We want to know at what biaxial strain in the (0001) plane the volume per atom of ZnCdO2 (P3m1) comes to 13.71 Å³, give or take 0.01 Å³. To find out, we run SCAN in VASP. The available settings are -1.5, -1, -0.5 and 0 %. Nothing in between can be computed.

We start at 0 % and get 13.94 Å³. The result so far is too high. Since stretching a crystal usually gives it more volume, the next run uses -1 %, which gives 13.81 Å³. A straight line through the last two runs reaches the target at about -1.77 %. The nearest setting available is -1.5 %, which gives 13.71 Å³. That is close enough to 13.71 Å³, and the search ends after three runs.